**Pressure needed to reach a target mean nearest-neighbour distance in HfSn3O8 (P-4m2)**

At which pressure does the mean nearest-neighbour distance of HfSn3O8 (P-4m2) reach 2.0391 Å, within 0.0009 Å? This is answered here by calculations with PET-OMat-S in UPET. The data set covers the settings 0, 4, 8 and 16 GPa and no others.

A first calculation at 4 GPa yields 2.0441 Å. The value so far is too high. Since pressure usually brings the atoms closer together, the next setting to try is 16 GPa, which gives 2.0314 Å. From the last two runs, a linear estimate places the target at roughly 8.7 GPa. The next run is at 8 GPa, the closest available setting, and yields 2.0395 Å. This is close enough to 2.0391 Å to stop, after three runs in total.